**La2SO2 (P-3m1): adjusting biaxial strain in the (10-10) plane to reach a target minimum direct gap**

The aim is to find the biaxial strain in the (10-10) plane at which La2SO2 (P-3m1) has a minimum direct gap of 3.015 eV, to within 0.020 eV. The runs use PBE in FLEUR MaX-R8.1. The geometries were taken from an earlier relaxation with PBEsol. We can only run the calculations at -1.2, 0, +1.2 and +2.4 %.

We start at 0 % and get 3.272 eV.

Since the value is too high and one run cannot tell the direction, we also run at +1.2 %. The result is 3.139 eV.

The linear estimate from the last two runs puts the target near +2.3 %. We run at +2.4 %, the closest setting available, and get 3.003 eV.

That is within the tolerance, and the search ends after three runs.